## Searching crystals of space group P4mm for a target maximum zone-centre phonon frequency without LO shift

The aim was to identify which of 16 crystals of space group P4mm had a maximum zone-centre phonon frequency without LO shift of 275 cm⁻¹ within 30 cm⁻¹. Candidates were calculated one after the other with PET-OMAD-S in UPET. The mean nearest-neighbour distance of each candidate, known from earlier calculations, is listed below.

```
candidate   mean nearest-neighbour distance (Å)
Hf3SiCN3                                   2.15
Ca2LaPC                                    2.48
Cu3Ag3Sn2                                  2.73
TiCuRhW                                    2.60
Ti2Ge2SeS                                  2.59
YMg2AsC                                    2.36
SrZn2AsP                                   2.56
Cu3Se2                                     2.43
TiAlCu2                                    2.53
AlAg2Ru2As                                 2.49
Ge2Sn2SeS                                  2.75
CaSc2Si2                                   2.67
TaV2MoGe2                                  2.55
IrWMoO9                                    1.89
CrMoO6                                     1.70
WMoSi2Ge2                                  2.62
```

Previous results on crystals of space group P4mm showed the mean nearest-neighbour distance and the maximum zone-centre phonon frequency without LO shift mostly moving in opposite directions, those with a larger mean nearest-neighbour distance having a lower maximum zone-centre phonon frequency without LO shift. This guided the search.

We began with TaV2MoGe2, which gave 323 cm⁻¹. This result was too high, so a crystal with a larger mean nearest-neighbour distance was taken next: TiCuRhW, with 2.60 Å, gave 272 cm⁻¹. This crystal was therefore identified as the one sought, and the search ended after two runs.